For 13 crystals that contain bromine, PBE calculations in GPAW determine the formation energy one crystal at a time until one matches -1.2734 eV/atom within 0.0500 eV/atom. From earlier calculations, the volume per atom of every candidate is known:

| candidate | structure | volume per atom (Å³) |
|---|---|---|
| KTlBr2 | P-3m1 | 38.25 |
| CsSnPbBr5 | Fmmm | 37.20 |
| Cs2Sn4Br5Cl5 | Cm | 35.94 |
| Cs2Ag2IBr5 | Fmm2 | 36.76 |
| Cs2BrCl | P4mm | 39.63 |
| MnTl2CoBr6 | P-3m1 | 30.63 |
| Na2Tl2PBr | P4mm | 30.22 |
| Cs2Cu2IBr5 | Fmm2 | 34.75 |
| CsRbGe2Br6 | P4/mmm | 35.11 |
| InCd2SbS4Br2 | Cm | 27.92 |
| Cd3Br4F2 | I4/mmm | 31.29 |
| Cu2BrN | P-4m2 | 16.74 |
| Rb2CaZnBr6 | Fm-3m | 33.57 |

Earlier results for crystals that contain bromine show that those with a larger volume per atom mostly have a lower formation energy. This guides the choice among the candidates. We start with Cs2BrCl, whose formation energy comes out as -1.9064 eV/atom. The result falls short of the target. We pick Rb2CaZnBr6, with a smaller volume per atom of 33.57 Å³, and obtain -1.6401 eV/atom. A linear estimate from the last two results places the target near a volume per atom of 25.23 Å³. The closest remaining candidate is InCd2SbS4Br2, at 27.92 Å³, which yields -0.5892 eV/atom. From a straight line through the last two points, the target lies at a volume per atom near 31.60 Å³. The nearest remaining crystal, Cd3Br4F2 at 31.29 Å³, returns -1.2484 eV/atom. This is the crystal the search looks for, so the search stops.